For YScN2 (P4/mmm), we seek the thickness of a film with (110) faces at which the electron affinity comes to 2.852 eV within 0.020 eV, using r2SCAN+rVV10 calculations in VASP 6.6.1. All structures were first relaxed with PBE and then used for these calculations. Calculations are available only at 4.7, 7.1, 9.5 and 11.8 Å, so the answer must be chosen from these settings.

A first calculation at 7.1 Å yields 2.819 eV.
The value is below the target. As a single point gives no direction, the next run is at 4.7 Å, which yields 2.224 eV.
After the step in the wrong direction, the search reverses and continues at 9.5 Å with a result of 2.859 eV.
With this result inside the tolerance, the search stops.

All runs discussed so far are collected in the following table in chronological order.

```
thickness (Å),electron affinity (eV)
7.1,2.819
4.7,2.224
9.5,2.859
```